Using VASP 6.6.1 and PBEsol, the density of 8 crystals of space group P4/mcc is calculated one candidate at a time until a value of 5.283 g/cm³ within 0.080 g/cm³ is found. Values of mean atomic mass, already known, are tabulated for the candidates below.

| candidate | mean atomic mass (u) |
|---|---|
| TaO4 | 49 |
| Sr2ZrTiO6 | 41 |
| Sr2ZrSnO6 | 48 |
| TaSe4 | 99 |
| TaTe4 | 138 |
| Sr2TaGaO6 | 52 |
| TaS4 | 62 |
| La2AlGaO6 | 47 |

Among crystals of space group P4/mcc, a higher mean atomic mass has mostly gone with a higher density in earlier results. The choice of candidate is guided by this. The density of TaSe4, taken first, comes out as 7.486 g/cm³. With the result too high, Sr2ZrTiO6 is calculated next, as its mean atomic mass of 41 u is lower. The value obtained is 5.325 g/cm³. The crystal sought is thereby found, and no further candidates are examined.